This record follows a search for the share of V replaced by Ti that brings the lattice parameter a of VO2 (P4_2/mnm) to 4.625 Å, within 0.007 Å. All runs used SevenNet-l3i5 in SevenNet. Results can be looked up for the settings 0, 25, 50, 75 and 100 %, but not for any intermediate setting.

The search begins with a run at 50 %. The result is 4.588 Å. The result is below the target. A single run does not tell us the direction, so a second one follows at 75 %, giving 4.624 Å. The result lies within the tolerance, and no further runs are needed.